The task is to find which of 10 crystals of four elements has an effective electron mass of 0.150 mₑ, within 0.010 mₑ. The effective electron mass is calculated for one candidate at a time, with PBE in FLEUR MaX-R8.1. The crystal structures were relaxed beforehand with PBEsol.

The band gap of every candidate is known from earlier calculations. It is listed below.

| candidate | structure | band gap (eV) |
|---|---|---|
| Li2YInO4 | I-4m2 | 2.7 |
| K2CuAsCl6 | Fm-3m | 0.4 |
| KLaTi2O6 | Fm-3m | 1.8 |
| NaBiTeSe | P3m1 | 0.8 |
| YAlIn2N4 | Pm | 0.8 |
| Sr2TiPbO6 | I4/m | 1.8 |
| YScGaN3 | P3m1 | 0.8 |
| ScAlInN3 | Cm | 1.7 |
| AlGaSbP | Pmm2 | 0.3 |
| MgZn2CdS4 | P3m1 | 1.8 |

Earlier results for crystals of four elements show a trend. Those with a larger band gap mostly have a larger effective electron mass. This guides the choice. The rule applies only to crystals of four elements.

1. The first candidate is K2CuAsCl6. Its effective electron mass comes out at 0.347 mₑ.
2. The result is above the target. So a crystal with a smaller band gap comes next: AlGaSbP, at 0.3 eV. It yields 0.156 mₑ.

The match is found. The search ends here, after two runs.